### Searching crystals that contain titanium for a given formation energy

The task is to pick, from 11 crystals that contain titanium, a crystal whose formation energy is -1.67 eV/atom, within 0.10 eV/atom. The formation energy is computed with PBE in GPAW, one candidate after another.

Here is the mean atomic mass of every candidate, which is already available.

```
candidate          mean atomic mass (u)
TiTaTe2Se2 (Pm)                   107.0
TiNi3 (P6_3/mmc)                   56.0
ZrTiO4 (Pc)                        33.8
NaZrTiBiO6 (Cm)                    46.7
TiTaAl4 (F222)                     56.1
HfTiO4 (P-42_1m)                   48.4
SrTiRuPbO6 (P4mm)                  54.0
ZrTiGe2O8 (P2)                     34.4
Hf2TiVS8 (Pm)                      59.4
TiFe2PbO6 (R3)                     46.3
TiCrCo4 (F-43m)                    55.9
```

For crystals that contain titanium, earlier results show that those with a higher mean atomic mass mostly have a higher formation energy. That helps decide which candidate to try next.

The first candidate, TiCrCo4, gives -0.06 eV/atom. The value is above the target. A crystal with a lower mean atomic mass is needed, so I took ZrTiGe2O8 (mean atomic mass of 34.4 u), and it gives -2.34 eV/atom. The linear estimate from the last two results is a mean atomic mass of roughly 40.7 u. TiFe2PbO6, with 46.3 u, is the closest of those left, and its result is -1.66 eV/atom. That is within tolerance, so this crystal is the answer to the search.